For NbO2 (I4_1/amd), we search for the biaxial strain in the (001) plane that gives an in-plane stress of -10.59 GPa, within 2.00 GPa. Each run uses PBE in CP2K. We can run the calculations only at -3, -1.5, +1.5 and +3 %.

At +3 %, the first calculation yields 16.12 GPa. So far the result is too high. We know that more stretching needs more tensile stress, so the next run uses -1.5 % and gives -11.07 GPa. The result falls within the tolerance, and we stop after two runs. Exactly -10.59 GPa would come at about -1.42 %, by interpolation between the runs.